We ask at which pressure the density of SiC (zinc blende) reaches 3.274 g/cm³, within 0.006 g/cm³. PET-OMAD-S calculations in UPET 0.3.1 answer this. Calculations are available only at 0, 2, 4 and 8 GPa.

We start at 2 GPa. This gives 3.248 g/cm³. Because pressure raises the density, a result that is too low points to 8 GPa. That setting gives 3.333 g/cm³.

A linear estimate from the last two runs gives about 3.8 GPa. We run at 4 GPa, the closest setting, and obtain 3.277 g/cm³. The target is reached within the tolerance. In total, three runs were made.